## Which thickness of a film with (110) faces yields the wanted minimum direct gap in ZnTe (zinc blende)

The goal is the thickness of a film with (110) faces at which ZnTe (zinc blende) has a minimum direct gap of 1.793 eV, to within 0.010 eV. Each run uses PBE in GPAW 26.7.0. Runs are possible only at 6.6, 8.7, 10.9 and 13.1 Å.

At 8.7 Å, the result is 1.765 eV. The value is too low, and one point gives no direction. A second run at 10.9 Å gives 1.632 eV. The value moved away from the target. The next run is at 6.6 Å, on the other side. It gives 1.791 eV. That is within the tolerance, so no further run is needed. Total: three runs.